# Screening crystals of three elements by bulk modulus

This section describes a search over 8 crystals of three elements. The target is a bulk modulus of 51.42 GPa, with a tolerance of 5.00 GPa, and each bulk modulus is computed with PBE+rVV10L in VASP, one candidate at a time. We start from results that are already available. Earlier calculations give the following values of volume per atom for the candidates.

| candidate | volume per atom (Å³) |
|---|---|
| In2AsP (P-4m2) | 27.590 |
| Zn2TeSe (P3m1) | 26.089 |
| Sc3GaC (Pm-3m) | 17.854 |
| Sc3GaSi (Pm-3m) | 24.292 |
| Sc3GaGe (Pm-3m) | 24.978 |
| Ti3InN4 (Pm-3m) | 10.463 |
| SiCO4 (F-43m) | 13.502 |
| Ga2AsP (P-4m2) | 21.948 |

In crystals of three elements, as earlier results show, the bulk modulus mostly decreases as the volume per atom becomes larger. This served as our guide in the search.

We start with Ti3InN4, which gives 245.11 GPa. To bring the value down, we take In2AsP, which has a larger volume per atom (27.590 Å³). This gives 56.00 GPa. This is the crystal we were looking for, so the search ends here.